At which pressure does the change in volume per atom of InAuO (Cmme) come to −17.0 %, to within 0.5 %? Calculations with r2SCAN in VASP are used to answer this. Calculations are available only at the following settings: 3, 6, 9 and 12 GPa.

Starting at 6 GPa, the value obtained is −11.2 %.

The value is too high, and one run alone does not indicate how the setting should change. A second calculation at 12 GPa yields −17.3 %.

This is close enough to the target of −17.0 % to satisfy the tolerance. The search therefore ends, having required two runs.